## Search over biaxial strain in the (0001) plane for a target mean nearest-neighbour distance of AlBN2 (P3m1)

Using PBE in VASP, I searched for the biaxial strain in the (0001) plane at which AlBN2 (P3m1) has a mean nearest-neighbour distance of 1.6286 Å, within 0.0010 Å. Only the settings -3.6, -2.4, -1.2 and 0 % are open to calculation here.

I started at 0 %, which gives 1.6491 Å. So far the value is too high. Since stretching a crystal usually moves its atoms apart, I moved to −2.4 %, which gives 1.6353 Å. Taking the last two runs and joining them by a straight line gives about −3.6 % for the target. Running −3.6 %, the closest available, gives 1.6281 Å. I stopped here: −3.6 % gives 1.6281 Å, which meets the target.